Which of 9 crystals of space group Cmmm has a shear modulus of 16.55 GPa, within 3.00 GPa? The shear modulus is calculated with PET-OMat-S in UPET, one candidate at a time. From previous calculations, the volume per atom of each candidate is as follows.

| candidate | volume per atom (Å³) |
|---|---|
| Sc4AlGaN6 | 10.9 |
| Hf4CN | 15.9 |
| TaNb3N4 | 11.0 |
| Al3Ga | 16.9 |
| GdCoNi4 | 13.7 |
| SrAl3Ga | 21.9 |
| Al4NiCuIr2 | 13.2 |
| Fe3Co2Pd | 12.4 |
| In4SbAs2P | 24.4 |

Past results for crystals of space group Cmmm: where the volume per atom is larger, the shear modulus is mostly lower. Choosing candidates on that basis. Began with Al4NiCuIr2 and got 79.26 GPa. Since the last result is too high, tried SrAl3Ga (a larger volume per atom, 21.9 Å³) and got 24.39 GPa. A straight line through the last two results puts the target at a volume per atom of about 23.1 Å³. Nearest of those left is In4SbAs2P, at 24.4 Å³, and it gives 19.47 GPa. Match found: this is the crystal that was looked for. Search closed.